The question addressed here is at which strain along [110] under uniaxial stress the Fermi velocity of NiSi2 (fluorite) reaches 6.76 ×10⁵ m/s, within 0.01 ×10⁵ m/s, and it is answered by PBE calculations in Elk. Calculations are available only at -2.25, -1.5, -0.75 and 0 %, so the answer can be given only in terms of these settings.

The search begins at -2.25 %, where the calculation yields 6.57 ×10⁵ m/s.
The opening run used a setting at the limit of the range, and its value turned out to be too low. This left only one side of the range open, so the search moved on to -1.5 %, where the value was 6.67 ×10⁵ m/s.
A linear estimate based on the last two runs puts the target near -0.82 %. Since the closest setting available is -0.75 %, the run is made there, with a result of 6.76 ×10⁵ m/s.
The result is thus within the tolerance, which concludes the search after three runs.